Screening of crystals of space group R-3m for a prescribed minimum direct gap

Target: minimum direct gap of 4.795 eV, tolerance 0.200 eV. Candidates: 14 crystals of space group R-3m. Method: PBEsol. Program: VASP. Calculations are made one candidate at a time.

Values of mean nearest-neighbour distance for all candidates are available from earlier calculations and are given in the table.

| candidate | mean nearest-neighbour distance (Å) |
|---|---|
| Zr3Hf2O10 | 2.178 |
| ScAuS2 | 2.342 |
| WGeO4 | 1.773 |
| LiInS2 | 2.628 |
| YIn3N4 | 2.349 |
| Zn2GaIn3O8 | 2.041 |
| RbBiS2 | 2.951 |
| NaLiSb2F12 | 1.935 |
| TlBiTe2 | 3.188 |
| KBiS2 | 2.916 |
| LuAl2CNO | 1.989 |
| LuTlSe2 | 2.911 |
| NaBiS2 | 2.841 |
| Ba3P2O8 | 1.812 |

Earlier results for crystals of space group R-3m show that those with a larger mean nearest-neighbour distance mostly have a smaller minimum direct gap. This guides the choice of candidates.

The first candidate is YIn3N4. Its minimum direct gap is 0.830 eV.

The value is too low. Ba3P2O8, with its smaller mean nearest-neighbour distance of 1.812 Å, is calculated next and yields 5.242 eV.

A straight line through the last two results puts the target at a mean nearest-neighbour distance of about 1.866 Å. Of the remaining candidates, NaLiSb2F12 (1.935 Å) comes nearest. It gives 4.903 eV.

This crystal is the one sought, and the search ends.